## Finding the share of In replaced by Al that gives GaIn3Te4 (I-42m) its target volume per atom

For GaIn3Te4 (I-42m), we are looking for the share of In replaced by Al that gives a volume per atom of 28.2 Å³ within 0.2 Å³. Each run is a PBEsol calculation in the unnamed code. The available settings are 0, 33.3, 66.7 and 100 %, and nothing in between can be run.

We started at 66.7 % and got 27.4 Å³. Too low so far. To see which way the value moves, we ran a second point at 100 % and got 25.9 Å³. From the last two points, a straight line hits the target at roughly 49 %. The closest setting on offer is 33.3 %, with a result of 28.1 Å³. We are now within the tolerance of the target, so no further runs are needed. In total the search took three runs.